For SnS2 (P6_3mc), the aim was to find the number of layers at which the minimum direct gap reaches 1.556 eV, to within 0.020 eV. The calculations were made with PBE+D3(BJ) in GPAW 26.7.0. Please keep in mind that the runs are restricted to 1, 2, 3 and 4 layers.

I began at 3 layers, which gave 1.600 eV.

Since the value was too high and the direction was not yet known, I made a second run at 4 layers, obtaining 1.550 eV. As this is within the tolerance, no further runs were needed. The search took two runs in total.